Target: a formation energy of -0.62 eV/atom, within 0.04 eV/atom. Candidates: 12 crystals that contain tellurium. Method: PBE in Quantum ESPRESSO 7.5, one candidate at a time. Known mean atomic mass of each candidate:

| candidate | structure | mean atomic mass (u) |
|---|---|---|
| Hg5Te3Se2 | R3m | 154.4 |
| TaCu2AgTe2S2 | P2 | 91.9 |
| SrAg4TeC | R3m | 94.1 |
| Mg4CdTeS4 | R3m | 46.5 |
| MgTe | zinc blende | 76.0 |
| Cu4TeSeS2 | R3m | 65.6 |
| SnPb3Te4 | P4/mmm | 156.3 |
| Zn4CdTe2S3 | R3m | 72.5 |
| TeSe | P4/mmm | 103.3 |
| Cd2Ge2Te2SeS | Pmm2 | 92.0 |
| Hg5Te3Se2 | I-4m2 | 154.4 |
| Zn4TeSe2S | I-42m | 72.4 |

The search relies on a rule for crystals that contain tellurium. From earlier results, those with a higher mean atomic mass mostly show a higher formation energy. First candidate: Hg5Te3Se2 (R3m). Result: -0.15 eV/atom. Above the target, so we move to a lower mean atomic mass. TeSe has 103.3 u and gives 0.10 eV/atom. The result for TeSe does not follow the rule of thumb. So mean atomic mass does not explain everything. The search continues. With the result above the target, I go to a lower mean atomic mass and calculate Mg4CdTeS4 (46.5 u). It gives -1.13 eV/atom. A linear estimate from the last two results gives a mean atomic mass of about 70.1 u. The closest remaining candidate is Zn4TeSe2S, at 72.4 u. The result is -0.65 eV/atom. The search is complete. This is the crystal it was looking for.